There are 11 candidates, all films with (100) faces that contain tin. The goal is an ionisation energy of 4.689 eV, with a tolerance of 0.100 eV. Calculations use PBEsol in the unnamed code, one crystal at a time.

Earlier calculations give the band gap of each candidate:

| candidate | crystal structure | film | band gap (eV) |
|---|---|---|---|
| Zn2GeSnAs4(100) | I-4 | 8.6 Å | 0.2 |
| SiGe2Sn(100) | Pmn2_1 | 4.1 Å, H-capped | 1.8 |
| SnSiO4(100) | I-4 | 10.5 Å | 2.6 |
| Ba2SnPbO6(100) | I4/m | 5.9 Å | 1.1 |
| Si2GeSnC2(100) | I-4m2 | 3.5 Å | 0.2 |
| Si2Sn(100) | Imma | 8.1 Å, H-capped | 0.7 |
| Ag2SnSeS2(100) | Cmc2_1 | 12.2 Å | 0.9 |
| GeSn4Te5(100) | I4 | 19.7 Å | 0.4 |
| HfSnO4(100) | Cmmm | 13.6 Å | 1.5 |
| BeAg2SnS4(100) | I-4 | 8.4 Å | 1.2 |
| Sn2Pb3Te4Se(100) | I4mm | 8.9 Å | 0.4 |

For films with (100) faces that contain tin, band gap and ionisation energy tend to rise together. Earlier results show a larger band gap mostly paired with a higher ionisation energy. This steers the choice.

First up: Ag2SnSeS2(100), with a calculated ionisation energy of 5.368 eV.

The value lies above the target. A candidate with a smaller band gap is needed. GeSn4Te5(100), at 0.4 eV, gives 4.330 eV.

By a linear estimate, the target lies near a band gap of 0.6 eV. The next candidate is Si2Sn(100) (0.7 eV), the closest left. It gives 4.493 eV.

The search ends without a match. Based on the results so far and the rule that guided the search, the wanted crystal should have a band gap between 0.7 eV and 0.9 eV. No untried candidate falls in that range. The closest result was that of Si2Sn(100), at 4.493 eV.